### Progress report: searching crystals that contain tin for a chosen elastic constant C12

Which of the 11 crystals that contain tin reaches an elastic constant C12 of 90.43 GPa, within 4.00 GPa? We answer this by calculating candidates one at a time with SevenNet-0 in SevenNet 0.13.0. For each candidate, the volume per atom is known from previous calculations, as listed below.

| candidate | volume per atom (Å³) |
|---|---|
| SrCaCo8Sn4 (I422) | 16.99 |
| SiGe4SnN8 (R3m) | 10.51 |
| Zr2SnPbO6 (R3m) | 15.30 |
| Ca2Hg3Sn (R-3m) | 27.37 |
| ZrHfSnSe6 (P3m1) | 24.89 |
| CuAg2Sn (Heusler) | 17.95 |
| Mg2SiSnAs4 (I-4) | 26.30 |
| ZnCdGeSnO6 (R3) | 12.74 |
| Ge5SnN8 (F-43m) | 10.90 |
| GeSn3TeS7 (R3m) | 24.53 |
| Zn4SnO5 (R3m) | 13.53 |

Among crystals that contain tin, a larger volume per atom has mostly gone together with a lower elastic constant C12 in earlier results. That trend helps decide which candidate to try next. Our first calculation was for SiGe4SnN8. Its elastic constant C12 is 145.00 GPa. That is too high, so the next candidate should have a larger volume per atom. We chose CuAg2Sn, whose volume per atom is 17.95 Å³, and it gives 89.06 GPa. We stop with CuAg2Sn, whose result of 89.06 GPa is close enough to 90.43 GPa. It took two runs.